Finding a wanted Fermi velocity among crystals of space group Cmmm

The aim is to find, among 16 crystals of space group Cmmm, a crystal whose Fermi velocity is 7.835 ×10⁵ m/s within 0.200 ×10⁵ m/s. We use r2SCAN in VASP and calculate one candidate at a time. All calculations start from structures relaxed with PBE.

Below, each candidate is shown with its mean atomic mass, which is known beforehand.

```
candidate,mean atomic mass (u)
NiCu,61.12
Sc2AlGa,46.65
TiMo,71.91
HfTaSi2,103.90
ZnAg3,97.25
TaMo3,117.20
Fe2NiPt,91.37
TiTa,114.41
Co3Rh,69.93
FeRu,78.46
CoRu,80.00
Ta2AlGa,114.65
CuPt,129.31
HfTiSi2,70.63
TaW,182.39
TiSi,37.98
```

Earlier results for crystals of space group Cmmm show that those with a higher mean atomic mass mostly have a higher Fermi velocity. This guides the choice of candidates.

1. The first candidate is TaMo3, and its Fermi velocity comes out as 7.039 ×10⁵ m/s.
2. That falls short. A crystal with a higher mean atomic mass is next, namely CuPt at 129.31 u, giving 7.971 ×10⁵ m/s.

The search ends here, since this crystal is the one sought.